**The lattice parameter c of MnFeNi6 (P4/mmm) as a function of pressure**

Using SevenNet-0 in SevenNet, we search for the pressure that gives MnFeNi6 (P4/mmm) a lattice parameter c of 14.0465 Å, within 0.0100 Å. Calculations were possible only at 0, 2.5, 5 and 10 GPa.

Our first run is at 0 GPa, and it comes out at 14.1864 Å.

The value so far is too high. Since pressure usually shortens the lattice parameters, the next setting should lie on the side that corrects this, so we try 5 GPa, which gives 14.0534 Å.

The result is within the tolerance, so the search is complete after two runs in total.